# Locating a target volume per atom among crystals that contain tin

Among 10 crystals that contain tin, the one with a volume per atom of 23.144 Å³, within 0.400 Å³, was sought. The volume per atom was calculated for one candidate at a time at the MACE-MPA-0 level with MACE 0.3.16. Values of the mean atomic mass, available for all candidates beforehand, are collected below.

```
candidate   structure  mean atomic mass (u)
CaSnSO2        P4/mmm                 44.57
SiSn2Pb7          R3m                171.59
NiIrSn4        P4/mmm                120.96
Si8GeSn3           Cm                 54.45
Mg2CdSnO4      P4/mmm                 42.97
HfSnO4             Cm                 60.20
Ba3Ta2SnO9   P6_3/mmc                 69.11
BaSn2PbO6        Imm2                 67.79
SnC           WC type                 65.36
Ga3Sn              Cm                 81.97
```

Among crystals that contain tin, a higher mean atomic mass has been found in earlier results to go mostly with a larger volume per atom, and the selection was guided accordingly.

The first candidate was Mg2CdSnO4, for which a volume per atom of 12.891 Å³ was obtained. A crystal with a higher mean atomic mass was required, since the result was too low. For Ga3Sn, with 81.97 u, the calculation yielded 22.891 Å³. This crystal matches the target of 23.144 Å³ within the tolerance and was accordingly taken as the result of the search.